## Search for the pressure at which Mg3PbS4 (R3m) reaches a target band gap

This section describes a search for the pressure that brings the band gap of Mg3PbS4 (R3m) to 1.488 eV, with a tolerance of 0.009 eV. All runs use PBEsol in Quantum ESPRESSO. No setting other than 0, 1.5, 3, 4.5 and 6 GPa can be used in a run.

The initial setting is 3 GPa, for which the calculation gives 1.392 eV. The value obtained so far lies below the target. To determine the direction in which to proceed, a run at 6 GPa is added, and 1.296 eV is obtained. A straight line through the last two runs reaches the target at about 0.0 GPa. The nearest available setting, 0 GPa, is used next and gives 1.483 eV. Since 1.483 eV, obtained at 0 GPa, is within the accepted tolerance, 0 GPa is taken as the result of the search.

All runs described above are listed in the table below in the order in which they were carried out.

| pressure (GPa) | band gap (eV) |
|---|---|
| 3 | 1.392 |
| 6 | 1.296 |
| 0 | 1.483 |